This search asks which of 12 crystals that contain gallium has a formation energy of -1.838 eV/atom, within 0.050 eV/atom. We calculate the formation energy with r2SCAN in the unnamed plane-wave code, one candidate at a time.

Earlier calculations give the mean nearest-neighbour distance of each candidate, listed below.

\begin{tabular}{lrr}
\hline
candidate & structure & mean nearest-neighbour distance (Å) \\
\hline
Sc2Ga8Cu & P4/mmm & 2.68 \\
Ga3In2Sb5 & I-4m2 & 2.70 \\
ScAl2GaN4 & Pm & 1.92 \\
Al2GaInN4 & Pm & 1.93 \\
Ga2BSbAs2 & P3m1 & 2.30 \\
LiGaTe2 & R3m & 2.60 \\
ZnGaAu & P-62m & 2.63 \\
GaAlP2 & Pmc2\_1 & 2.36 \\
GaNiCu & P3m1 & 2.47 \\
ScGa2Cu3O6 & C2/m & 1.89 \\
YGa2N3 & P-3m1 & 2.20 \\
Al2GaInP4 & P-4m2 & 2.40 \\
\hline
\end{tabular}

Earlier results for crystals that contain gallium show that those with a larger mean nearest-neighbour distance mostly have a higher formation energy. This guides the choice among the candidates.

The search begins with Al2GaInN4, which gives -0.930 eV/atom.

Since the value is too high, we move to a smaller mean nearest-neighbour distance and calculate ScGa2Cu3O6 (1.89 Å), which yields -1.847 eV/atom.

This crystal meets the target, and the search ends.